Which share of Mg replaced by Sn brings the volume per atom of Mg2SiGeN4 (Pc) to 11.76 Å³, give or take 0.20 Å³? The answer comes from SevenNet-0 calculations in SevenNet. Results are available for 0, 25, 50, 75 and 100 %, and nowhere in between.

Starting at 50 % gives a value of 12.97 Å³. This is too high, and one run does not show which way to go, so a second run follows at 25 %. It gives 12.23 Å³. A straight line through the last two runs reaches the target at about 9 %. The nearest available setting is 0 %, which gives 11.43 Å³. The search ends without a match. Results for the neighbouring settings 0 % and 25 % enclose the target of 11.76 Å³, yet both fall outside the tolerance. Of the two, 0 % comes closest, at 11.43 Å³. Linear interpolation places the target at about 10 %.